The search ran over 11 crystals that contain calcium, looking for a band gap of 0.67 eV within 0.06 eV. Candidates were calculated one after another with LDA in FLEUR. Before any of this, the crystal structures had been relaxed with PBEsol. What we knew going in was the mean atomic mass of each candidate, shown below.

| candidate | mean atomic mass (u) |
|---|---|
| CaZnAsF (P4/nmm) | 50 |
| CaTl3 (Cu3Au type) | 163 |
| BaCa2Ti3O9 (Cmmm) | 34 |
| Ca4As2Se (P-6m2) | 56 |
| CaPt5 (P6/mmm) | 169 |
| CaMnBi2 (P4/nmm) | 128 |
| CaMn2Bi2 (P-3m1) | 114 |
| Ca3PN (Pm-3m) | 33 |
| CaSn3Se4 (Pm-3m) | 89 |
| Ca4GeBr4 (P-43m) | 61 |
| Ca2TeSe (P4/mmm) | 72 |

For crystals that contain calcium, earlier results suggested that when the mean atomic mass was higher, the band gap was mostly smaller. That steered the choice.

1. The search began with CaPt5, at 0.00 eV.
2. The value was too low. Next came CaMn2Bi2, a crystal with a lower mean atomic mass (114 u), and it gave 0.00 eV.
3. With the result below the target, we chose Ca4GeBr4, which had a lower mean atomic mass at 61 u, and got 0.27 eV.
4. That was too low, so the next crystal had a lower mean atomic mass. It was Ca3PN, with 33 u, and it gave 0.67 eV.

That matched the target of 0.67 eV, and the search ended after four runs.